# Matching a wanted change in volume per atom within scandium-doped crystals that contain oxygen

Among 14 scandium-doped crystals that contain oxygen, one with a change in volume per atom of -1.465 % (tolerance 0.200 %) is sought. Each candidate is calculated separately, r2SCAN in the unnamed plane-wave code.

From earlier calculations, the distance to the site's neighbours of each candidate is known:

| candidate | crystal structure | defect | mean distance to neighbours (Å) |
|---|---|---|---|
| CaAl2O4 | P2_1/m | Sc-doped, cell of 28 atoms | 2.3849 |
| SrWO4 | I4_1/a | Sc-doped, cell of 24 atoms | 2.3137 |
| Sr3Ti2O7 | I4/mmm | Sc-doped, cell of 48 atoms | 2.0514 |
| CaCu2O3 | Pmmn | Sc-doped, cell of 48 atoms | 2.1474 |
| WO3 | P4/ncc | Sc-doped, cell of 32 atoms | 2.0301 |
| LuTa2InO8 | P2 | Sc-doped, cell of 48 atoms | 2.1363 |
| Y2Si2O7 | C2/m | Sc-doped, cell of 33 atoms | 2.1282 |
| BaZrO3 | I4/mcm | Sc-doped, cell of 30 atoms | 2.1126 |
| ZrHf2TiO8 | I-4 | Sc-doped, cell of 24 atoms | 2.2340 |
| ZrSO | P4/nmm | Sc-doped, cell of 24 atoms | 2.1668 |
| LiTaO3 | R3c | Sc-doped, cell of 40 atoms | 2.1381 |
| Ba2ZrHfO6 | P4/mmm | Sc-doped, cell of 40 atoms | 2.1183 |
| BaTiO3 | P4mm | Sc-doped, cell of 40 atoms | 2.1134 |
| ZrHf3O8 | Amm2 | Sc-doped, cell of 24 atoms | 2.0946 |

In earlier results for scandium-doped crystals that contain oxygen, distance to the site's neighbours and change in volume per atom mostly move in opposite directions: a larger distance to the site's neighbours goes with a smaller change in volume per atom. The next candidate is chosen on that basis. Run 1, Sc-doped LuTa2InO8: -0.828 %. To bring the value down, Sc-doped CaCu2O3 is chosen for its larger distance to the site's neighbours (2.1474 Å). Result: -1.534 %. The result is close enough to -1.465 %, and the search ends with this crystal.